# Screening crystals of two elements by electronic permittivity

Which of 10 crystals of two elements has an electronic permittivity of 12.140, within 0.400? We calculated the electronic permittivity for one candidate at a time with LDA in Quantum ESPRESSO. Before the calculations, the structures were relaxed using PBE+D3(BJ).

The band gap of each candidate is already known from earlier calculations:

```
candidate  structure  band gap (eV)
AuI         P4_2/ncm            1.2
CdI2            R-3m            1.8
WS2         P6_3/mmc            0.8
MoSe2       P6_3/mmc            0.7
WSe2        P6_3/mmc            0.8
ZnCl2           R-3m            3.9
MoS2        P6_3/mmc            0.7
CdBr2           R-3m            2.4
SnS2       CdI2 type            1.0
AlCl3           C2/m            4.9
```

For crystals of two elements, earlier results show that a larger band gap mostly goes with a lower electronic permittivity. The choice of candidate follows this.

The search starts with MoS2, giving 12.951. The result is above the target, so we moved to SnS2, whose band gap is larger at 1.0 eV. It gives 8.829. Too low. A smaller band gap should help, so WS2 (0.8 eV) comes next, giving 11.871. This crystal matches the target of 12.140, and the search stops.